### Finding the strain along [001] under uniaxial stress that gives SnSb (rock salt) its target uniaxial stress

At which strain along [001] under uniaxial stress does the uniaxial stress of SnSb (rock salt) come to -1.3 GPa, within 0.1 GPa? We answer this with r2SCAN runs in VASP. The setup allows runs at -1, -0.5, +0.5 and +1 % and at no other settings.

First run at -0.5 %: -0.6 GPa. The current value is too high. Because more stretching needs more tensile stress, the search continues with -1 % and gets -1.3 GPa. This is within the tolerance, so the search stops here.